Which of 11 indium-doped crystals has a change in volume per atom of 1.380 %, within 0.100 %? The candidates were calculated one at a time with r2SCAN in VASP 6.6.1 to answer this.

Known from earlier work, the distance to the site's neighbours of each candidate appears in the table below.

| candidate | crystal structure | defect | mean distance to neighbours (Å) |
|---|---|---|---|
| Li5Tl2 | R-3m | In-doped, cell of 28 atoms | 3.064 |
| HgCdTe2 | R3m | In-doped, cell of 28 atoms | 2.855 |
| CdTe | zinc blende | In-doped, cell of 32 atoms | 2.956 |
| HfGeSn2O8 | Immm | In-doped, cell of 24 atoms | 2.137 |
| Zr3Au | Pm-3n | In-doped, cell of 32 atoms | 3.131 |
| Si3Ge2SnN8 | Pm | In-doped, cell of 28 atoms | 2.046 |
| Mg2Ge | antifluorite | In-doped, cell of 48 atoms | 2.809 |
| Na2CdSiO4 | C222_1 | In-doped, cell of 32 atoms | 2.036 |
| CdHgTeSe | P3m1 | In-doped, cell of 36 atoms | 2.759 |
| ZnCd3O4 | P-43m | In-doped, cell of 32 atoms | 2.084 |
| LuAl3O6 | R3 | In-doped, cell of 40 atoms | 2.191 |

Since earlier results for indium-doped crystals mostly pair a larger distance to the site's neighbours with a smaller change in volume per atom, candidates were chosen with this in mind.

For In-doped CdTe, the first candidate, the calculated change in volume per atom is 1.258 %. Being too low, the result leads to In-doped Mg2Ge, a candidate with a smaller distance to the site's neighbours of 2.809 Å. Its calculation gives 1.335 %. This is the crystal that was sought, and the search ends here.